### Searching crystals that contain zinc for a target band gap

The question here is which of 9 crystals that contain zinc has a band gap of 1.89 eV, within 0.07 eV, with the band gap calculated for one candidate at a time at the PBE+D3(BJ) level in VASP. All crystals were first relaxed at the LDA level, and these structures were then used throughout. For all candidates the mean atomic mass is available in advance, as the following table shows.

```json
[
  {"candidate": "Mg2ZnCdO4 (P3m1)", "mean atomic mass (u)": 36.30},
  {"candidate": "ZnCdO2 (P-4m2)", "mean atomic mass (u)": 52.45},
  {"candidate": "MgZn3O4 (C2/m)", "mean atomic mass (u)": 35.56},
  {"candidate": "MgZnO2 (P-4m2)", "mean atomic mass (u)": 30.42},
  {"candidate": "ZnCuO2 (P-4m2)", "mean atomic mass (u)": 40.23},
  {"candidate": "Zn3SnO4 (C2/m)", "mean atomic mass (u)": 47.36},
  {"candidate": "ZnSnO2 (P-4m2)", "mean atomic mass (u)": 54.02},
  {"candidate": "CaZnO2 (P-4m2)", "mean atomic mass (u)": 34.36},
  {"candidate": "LiZn (Fd-3m)", "mean atomic mass (u)": 36.16}
]
```

The choice of candidates was guided by earlier results for crystals that contain zinc, in which a higher mean atomic mass is mostly accompanied by a smaller band gap. Beginning with ZnSnO2, one obtains a band gap of 0.00 eV. Since the target is undershot, the next candidate is MgZn3O4, whose mean atomic mass is lower at 35.56 u, and it returns 1.76 eV. On a linear estimate from the two latest results, the target corresponds to a mean atomic mass of roughly 34.20 u, so CaZnO2 (34.36 u), the closest of those left, is calculated next and yields 1.85 eV. As this result meets the target within the tolerance, this crystal is the one being looked for, and the search was complete after three runs.